**Screening crystals that contain calcium by volume per atom**

The task: find, among 8 crystals that contain calcium, a crystal whose volume per atom is 15.443 Å³, within 0.600 Å³. Each candidate gets its own PET-OMAD-S calculation in UPET 0.3.1.

We already know the mean atomic mass of every candidate, as the table shows.

```json
[
  {"candidate": "CaMg2Te3 (P-3m1)", "mean atomic mass (u)": 78.58},
  {"candidate": "Ca3AsPO8 (R3m)", "mean atomic mass (u)": 27.24},
  {"candidate": "Ca2AsH (P4/mmm)", "mean atomic mass (u)": 39.02},
  {"candidate": "Ca2ZnCl2O2 (I4/mmm)", "mean atomic mass (u)": 35.49},
  {"candidate": "CaSi2 (CdI2 type)", "mean atomic mass (u)": 32.08},
  {"candidate": "CaCu2Si2 (I4/mmm)", "mean atomic mass (u)": 44.67},
  {"candidate": "CsCaIBr2 (P4/mmm)", "mean atomic mass (u)": 91.94},
  {"candidate": "CaLi2SiO4 (I-42m)", "mean atomic mass (u)": 18.25}
]
```

The choice follows a trend seen in earlier results for crystals that contain calcium. Those with a higher mean atomic mass mostly have a larger volume per atom. First we calculate CsCaIBr2, which gives a volume per atom of 38.817 Å³. That is too high, so we turn to a crystal with a lower mean atomic mass: Ca3AsPO8, with 27.24 u. It gives 12.004 Å³. We fit a straight line to the last two results and read off a mean atomic mass of about 35.54 u. Next is Ca2ZnCl2O2, whose mean atomic mass of 35.49 u is closest. It gives 16.011 Å³. That value matches the target, 15.443 Å³, and the search ends after three runs.